This section searches 13 crystals that contain oxygen for a band gap of 8.4 eV ± 0.3 eV. Calculations use PBE0 in VASP, one candidate at a time. Each candidate is listed with its known mean atomic mass.

| candidate | mean atomic mass (u) |
|---|---|
| SiO2 (I-42d) | 20.0 |
| BiClO (P4/nmm) | 86.8 |
| SnO (rock salt) | 67.4 |
| MgO (P6_3/mmc) | 20.2 |
| HfO2 (rutile) | 70.2 |
| SrO (rock salt) | 51.8 |
| SiO2 (P6_422) | 20.0 |
| Ba2SO (P4/mmm) | 80.7 |
| PbO (zinc blende) | 111.6 |
| SrO (P6_3/mmc) | 51.8 |
| H4CN2O (P-42_1m) | 7.5 |
| MgO (zinc blende) | 20.2 |
| SiO2 (P4_2/nmc) | 20.0 |

Among crystals that contain oxygen, a higher mean atomic mass has mostly gone with a smaller band gap in earlier results, and the search uses this.

1. First calculated: MgO (zinc blende), with a band gap of 6.0 eV.
2. The result falls short of the target. The next choice, SiO2 (I-42d), has a lower mean atomic mass of 20.0 u and gives 8.5 eV.

Search complete: this crystal meets 8.4 eV.